Which of the films that contain oxygen has the wanted ionisation energy

The task is to find which of 13 films that contain oxygen has an ionisation energy of 4.92 eV, within 0.07 eV. The ionisation energy is calculated for one candidate at a time, with PBE in Quantum ESPRESSO. Each candidate has already had its band gap calculated, and these earlier results are summarised below.

| candidate | crystal structure | film | band gap (eV) |
|---|---|---|---|
| GaInCu2O4(11-20) | P-3m1 | 6.4 Å | 0.5 |
| Cu3AgO2(0001) | R-3m | 9.4 Å | 0.9 |
| KClO3(100) | Pnma | 13.8 Å | 5.4 |
| MgO(110) | zinc blende | 6.5 Å | 2.9 |
| ScInCdO4(11-20) | R3m | 8.7 Å | 1.4 |
| V2Mn2O7(110) | C2/m | 15.3 Å | 0.5 |
| HfTiO4(001) | P2_1/c | 10.4 Å | 2.7 |
| BaLaGaO4(100) | I4mm | 7.9 Å | 2.2 |
| ZnBeO2(110) | I-42d | 7.6 Å | 2.6 |
| ZnO(001) | rock salt | 10.8 Å | 0.7 |
| Mg3ZnO4(100) | I4/mmm | 4.3 Å | 2.3 |
| Y2O3(0001) | P-3m1 | 17.7 Å | 4.1 |
| Sr2HfSnO6(100) | I4/m | 11.5 Å | 2.7 |

Among films that contain oxygen, a larger band gap has mostly gone together with a higher ionisation energy in earlier results. This trend, which we apply only within films that contain oxygen, guides our choice. Y2O3(0001) is calculated first, and its ionisation energy is 6.29 eV. That is too high, so the next candidate should have a smaller band gap: Cu3AgO2(0001), with 0.9 eV, which gives 5.37 eV. Since the result is above the target, we turn to a crystal with a smaller band gap, namely GaInCu2O4(11-20) (0.5 eV). It gives 4.88 eV. This is the crystal we were looking for, so the search ends here after three runs.